**Tuning the transverse strain of BiSb3Te6 (R3m) by strain along [1-100] under uniaxial stress**

We seek the strain along [1-100] under uniaxial stress for which the transverse strain of BiSb3Te6 (R3m) equals 0.39 % within 0.04 %. The calculations are done with SevenNet-l3i5+D3(BJ) using SevenNet. Only the settings -1, -0.5, +0.5 and +1 % were available for the runs.

The first run, at +1 %, gives −0.38 %. The value obtained so far is too low. Since a crystal that is stretched in one direction usually shrinks across it, the search moves to +0.5 %. This run gives −0.19 %. By a linear estimate, the target lies at roughly −1.03 %. The run is made at −1 %, the nearest available setting. It returns 0.38 %. The search stops here. The setting −1 % yields 0.38 %, meeting the target after three runs.